Finding the thickness of a film with (001) faces that gives MgTa2O6 (P4_2/mnm) a chosen minimum direct gap

Here the thickness of a film with (001) faces serves as the setting to be tuned. The goal is a minimum direct gap of 2.543 eV for MgTa2O6 (P4_2/mnm), within 0.020 eV, as calculated with LDA in SIESTA. Each crystal structure had first been relaxed using PBEsol. The calculations are available only at the following settings: 4.6, 9.2, 13.8 and 18.4 Å.

At 4.6 Å, the result is 1.476 eV.

The first run was made at an extreme setting. Its result was too low. This left only the settings on one side as candidates. The next choice was 13.8 Å, which gave 2.540 eV.

This value is within the tolerance. The search ends after two runs.